The biaxial strain in the (001) plane giving AlP (zinc blende) a strain normal to the plane of -1.6 % (within 0.2 %) is sought. Each run uses PBEsol in Quantum ESPRESSO. Runs are available only at -2, -1, +1 and +2 %.

At -1 %: 1.0 %. Value so far is too high. Since a crystal that is stretched in a plane usually gets thinner across it, the next setting is +2 %, which gives -2.1 %.

Since the target falls between -1 % and +2 %, the next run is at +1 %. It gives -1.0 %. Between +1 % and +2 %, which are neighbours among the available settings, the result passes -1.6 %, but neither run is within tolerance. Best available: +2 %, -2.1 %. Estimated crossing by linear interpolation: about +1.5 %.